**How the volume per atom of Ge2TeS (R3m) depends on biaxial strain in the (0001) plane: status of the search**

This part concerns Ge2TeS (R3m). Using optB86b-vdW calculations in VASP 6.6.1, I search for the biaxial strain in the (0001) plane at which its volume per atom is 23.94 Å³, give or take 0.03 Å³. Runs are possible only at -1.5, -0.75, 0, +0.75 and +1.5 %, so the answer has to come from these settings.

At 0 % I get 23.77 Å³.

The value so far was too low. Since stretching a crystal usually gives it more volume, I moved to +0.75 %, on the side this points to, and obtained 23.93 Å³. This result lies within the tolerance, and I ended the search at this point.